## Target change in volume per atom of Ge (diamond): search over pressure

At which pressure does the change in volume per atom of Ge (diamond) reach −7.62 %, within 0.30 %? This is determined by calculations with PET-OMAD-S in UPET. No settings other than 1.5, 3, 4.5 and 6 GPa were considered in the calculations.

First, a run at 4.5 GPa is performed, giving −5.94 %. As the value is too high and a single run gives no direction, a further run at 1.5 GPa is required. It gives −2.20 %.

A linear estimate through the last two results gives about 5.8 GPa. The closest available setting, 6 GPa, is used next and yields −7.53 %. The target of −7.62 % is met at 6 GPa, with −7.53 %, after three runs.